At which share of C replaced by N does the mean nearest-neighbour distance of HfC (rock salt) come to 2.275 Å, within 0.003 Å? Calculations with LDA, run in Quantum ESPRESSO, are used to settle this. No runs can be made between the listed settings, which are 0, 25, 50, 75 and 100 %.

The first run, at 100 %, gives 2.233 Å. With the starting setting at the edge of what is available and its result below the target, the search can only proceed in one direction. It moves to 75 %, where the calculation returns 2.247 Å. The linear estimate from the last two runs is about 25 %. Taking the nearest available setting, 25 %, the calculation gives 2.275 Å. The result is within the tolerance, so the workflow accepts it and stops the search.